The question is which of 10 crystals that contain calcium has a volume per atom of 12.03 Å³, within 0.70 Å³. We calculate the volume per atom for one candidate at a time, with PBEsol in VASP 6.6.1. For every candidate, the mean atomic mass is known beforehand. It is given in the following table.

| candidate | mean atomic mass (u) |
|---|---|
| Ca2FeTeO6 (Fm-3m) | 35.96 |
| BaCaGe2H4O8 (I-4) | 28.42 |
| BaSr2CaSb2O (I4mm) | 87.45 |
| Ca2NF (P-3m1) | 28.29 |
| Ca2TiMnO6 (P4/mmm) | 27.90 |
| CaGa6 (Pm-3m) | 65.49 |
| CaGeBN (P4/nmm) | 34.38 |
| CaMg9Fe2 (P6/mmm) | 30.88 |
| Ca2Ta2O7 (Fd-3m) | 50.37 |
| CaFe2Sb2 (I4/mmm) | 79.06 |

Earlier results for crystals that contain calcium show that those with a higher mean atomic mass mostly have a larger volume per atom. This guides the choice of the next candidate.

The first calculation, for CaGeBN, gives 13.81 Å³.

Too high. The next candidate should have a lower mean atomic mass, so we take BaCaGe2H4O8, whose mean atomic mass is 28.42 u. Result: 11.38 Å³.

The search is complete: this is the crystal we were after, found after two runs.